To find the thickness of a film with (001) faces that brings the mean nearest-neighbour distance of HfO2 (P2_1/c) to 1.9854 Å within 0.0020 Å, a series of PET-MAD-S 1.6 calculations was run in UPET 0.3.1. Calculations are, however, available only at 5.3, 7.9, 10.6 and 13.2 Å, so the answer must be drawn from these settings alone.

A first calculation at 7.9 Å produces 1.9937 Å.

As the value is above the target and the direction is not yet known, a second point is taken at 5.3 Å, giving 1.9861 Å. This falls within the tolerance, and the search concludes after two runs.